In this search, the setting that changes is the biaxial strain in the (110) plane, and the goal is a volume per atom of 14.782 Å³ for AlTlF4 (I4/mcm), within 0.030 Å³. All runs use PET-OMat-S in UPET 0.3.1. The calculations can only be carried out at a fixed set of settings, namely -0.75, 0, +0.75 and +1.5 %.

The search opens at 0 %, with a result of 14.576 Å³. With the current result too low, physics offers a clear hint: stretching a crystal usually gives it more volume. Following that hint, the search moves to +1.5 %, which gives 14.983 Å³. If the result changed in a straight line, the target would lie at about +0.76 %. The run at +0.75 %, the nearest available setting, gives 14.779 Å³. This is close enough to the target of 14.782 Å³, so the search stops after three runs.